We want the isotropic strain at which YN (rock salt) has a volume per atom of 14.83 Å³, give or take 0.08 Å³. I used LDA in the unnamed plane-wave code to find it. The runs are limited to -2.5, -2, -1.5, -1, 0, +0.5, +1.5, +2, +2.5 and +3 %.

I started at 0 %. That gives 14.00 Å³. Right now the value is too low. Since a stretched lattice has more volume per atom, I moved to +1.5 %. The value there is 14.64 Å³. A straight line through the last two runs reaches the target at about +1.95 %. The nearest available setting is +2 %, which gives 14.85 Å³. This one is within the tolerance. The search is finished.